## Which of the crystals of space group Pm-3m has the Young's modulus we want

Here we have 12 crystals of space group Pm-3m, and we want the one whose Young's modulus is 72.9 GPa, give or take 5.0 GPa. The Young's modulus of each candidate gets calculated with PET-OMAD-S in UPET, one after the other. Earlier calculations have the volume per atom for all the candidates, listed below.

```
candidate  volume per atom (Å³)
Y4SeS3                    21.02
Y4Sb3P                    27.01
Sc3InB                    19.92
La4SeS3                   25.15
SnPb3Se4                  27.95
Pb4Te3S                   31.76
Ta3AlC                    15.23
K4ICl3                    34.25
Cs3RbBr4                  45.06
Sr4TeS3                   29.18
SrCa3O4                   14.44
Sc4SeS3                   17.70
```

So for crystals of space group Pm-3m, earlier results say the volume per atom and the Young's modulus mostly move in opposite directions. A larger volume per atom tends to mean a lower Young's modulus, and we pick on that basis.

The search opens with Cs3RbBr4, with a Young's modulus of 15.2 GPa. The result lies below the target. The next candidate therefore has a smaller volume per atom, namely K4ICl3 at 34.25 Å³, and gives 21.6 GPa. Below the target. Next is La4SeS3, whose volume per atom is smaller at 25.15 Å³, giving 78.0 GPa. If the change between the last two results were linear, the target would sit at a volume per atom of about 25.97 Å³. Among those left, Y4Sb3P is closest at 27.01 Å³. It gives 97.1 GPa. That didn't go as expected. With Y4Sb3P we landed further from the target, so clearly the volume per atom isn't all that matters. To bring the result down, we look for a crystal with a larger volume per atom. Pb4Te3S, at 31.76 Å³, gives 55.3 GPa. From a straight line through the last two results, we'd want a volume per atom around 29.76 Å³. That points to Sr4TeS3 (29.18 Å³), with a result of 71.5 GPa. That matches 72.9 GPa, so the search ends here after six runs.